Calculations with r2SCAN in VASP are used to find the share of Ge replaced by C at which Si2GeSn (Cm) has a mean nearest-neighbour distance of 2.44 Å, within 0.02 Å. Runs are available only at the following settings: 0, 33.3, 66.7 and 100 %.

At 66.7 %, the first run yields 2.17 Å.

With one result too low and no direction known, the next run goes to 100 %. It gives 2.08 Å.

The direction was wrong. A run at 0 %, on the opposite side, gives 2.44 Å.

The target of 2.44 Å is met within the tolerance after three runs.